Among 11 crystals of two elements, we look for one with a density of 3.2 g/cm³, to within 0.3 g/cm³. Each candidate is calculated in turn, with PBE in ABINIT. For each candidate we already know the mean atomic mass, shown in the table below.

| candidate | mean atomic mass (u) |
|---|---|
| ZrV2 (cubic Laves) | 64 |
| AlIr (CsCl type) | 110 |
| AuSn (NiAs type) | 158 |
| TiC (WC type) | 30 |
| MgTe2 (Pa-3) | 93 |
| SrC2 (C2/c) | 37 |
| GaSb (wurtzite) | 96 |
| MgH2 (rutile) | 9 |
| AlCo (WC type) | 43 |
| CO2 (P3_221) | 15 |
| InCd (R-3m) | 114 |

For crystals of two elements, earlier results suggest a simple rule: a higher mean atomic mass mostly means a higher density. We follow it here.

The first candidate is AlCo, and its density comes out as 5.8 g/cm³.

Above the target, so we choose MgH2, whose mean atomic mass of 9 u is lower, and obtain 1.4 g/cm³.

A linear estimate from the last two results points to a mean atomic mass of roughly 23 u. The closest remaining candidate is TiC, at 30 u, which gives 4.6 g/cm³.

Going by a straight line through the last two points, a mean atomic mass of about 21 u should hit the target. The nearest candidate left is CO2 (15 u), giving 3.3 g/cm³.

This is the crystal we were looking for, found after four runs.